**Matching a target volume per atom within crystals of space group P-3m1**

Among 13 crystals of space group P-3m1, we searched for one with a volume per atom of 26.384 Å³, within 0.900 Å³, calculating the volume per atom with PET-MAD-S 1.6+D3(BJ) in UPET for one candidate at a time. Each candidate is listed below together with its known mean atomic mass.

\begin{tabular}{lr}
\hline
candidate & mean atomic mass (u) \\
\hline
YInN2 & 58 \\
Mg3Sb2 & 63 \\
SiH & 15 \\
BaMg2Sb2 & 86 \\
ZnCd2Cl6 & 56 \\
ZrHfS4 & 66 \\
Cs2MgCdBr6 & 88 \\
WMoO4 & 57 \\
WTeS & 114 \\
Ga4TeSe3 & 80 \\
HfSnSe2S2 & 87 \\
Al2GaInO6 & 33 \\
Bi2Sb4Te9 & 137 \\
\hline
\end{tabular}

Earlier results for crystals of space group P-3m1 showed that those with a higher mean atomic mass mostly had a larger volume per atom. This trend guided the choice of candidates.

We began with ZnCd2Cl6, which gave 23.457 Å³. The value lay below the target, and the search moved to a higher mean atomic mass. The candidate ZrHfS4, with a mean atomic mass of 66 u, gave 22.532 Å³. The value for ZrHfS4 did not follow the rule of thumb and lay further from the target. The mean atomic mass alone thus did not decide the outcome, and the search proceeded. As the result was too low, Ga4TeSe3 followed, with a higher mean atomic mass of 80 u. It gave 25.849 Å³. This crystal was therefore identified as the one sought, and the search ended after three runs.